Control of the transverse speed of sound of MnCoGe2 (P6/mmm) by share of Co replaced by Ir

This search seeks the share of Co replaced by Ir at which the transverse speed of sound of MnCoGe2 (P6/mmm) equals 2.602 km/s within 0.030 km/s, computed with MACE-MPA-0 in MACE 0.3.16. Calculations are available only at 0, 33.3, 66.7 and 100 %.

At 0 %, the result is 3.215 km/s. An end setting was tried first, and its result exceeded the target. Settings on one side are left, so 33.3 % is run next, yielding 3.002 km/s. A straight line through the last two runs reaches the target at about 96 %. The nearest available setting, 100 %, gives 2.611 km/s. With this result within tolerance, the search for 2.602 km/s ends.